# Finding the biaxial strain in the (0001) plane that gives SiC (wurtzite) a target minimum direct gap

We want to find the biaxial strain in the (0001) plane at which SiC (wurtzite) has a minimum direct gap of 4.264 eV, give or take 0.020 eV. The runs use r2SCAN in GPAW 26.7.0. The set of settings that can be run is fixed to -0.75, 0, +0.75 and +1.5 %.

The first run, at 0 %, gives 4.491 eV.

Too high so far. A second run at +1.5 % will show which direction to take, and it gives 4.275 eV. Since the value is within the tolerance, the workflow stops at this point.